We look among 10 crystals of space group Pa-3 for one with a lattice parameter a of 6.417 Å, within 0.080 Å. The lattice parameter a is calculated for one candidate at a time, with WC in SIESTA 5.4.2.

The known mean atomic masses of the candidates are as follows.

```
candidate	mean atomic mass (u)
PtBi2	204.35
OsS2	84.78
FeS2	39.99
ZnSe2	74.44
PtN2	74.36
AlSb	74.37
PbO2	79.73
PdAs2	85.42
RuTe2	118.76
MgO2	18.77
```

This trend holds for crystals of space group Pa-3 in earlier results: a higher mean atomic mass mostly means a larger lattice parameter a. It guides the next choice.

First, ZnSe2: the lattice parameter a is 6.296 Å.

Since this is too low, a crystal with a higher mean atomic mass is taken next: PbO2, with a mean atomic mass of 79.73 u, which gives 5.445 Å.

The value for PbO2 moved away from the target. Thus mean atomic mass is not the only factor. We go on. Since the value is too low, we try RuTe2. Its mean atomic mass of 118.76 u is higher. The result is 6.454 Å.

This is the crystal sought. In total, three runs were made.